Our aim is a mean nearest-neighbour distance of 2.3610 Å for Zn7Se3S4 (R3m), within 0.0020 Å. The setting to vary is the biaxial strain in the (0001) plane, and each run is a PBEsol calculation in VASP 6.6.1. Runs can be done at -2.4, -1.2, 0, +1.2 and +2.4 %, but not at any setting in between or beyond.

The first run, at 0 %, gives 2.3543 Å.

Physics helps here: stretching a crystal usually moves its atoms apart. As the current value is too low, we move to +1.2 %. The result is 2.3624 Å.

This result is close enough, so no further runs are needed.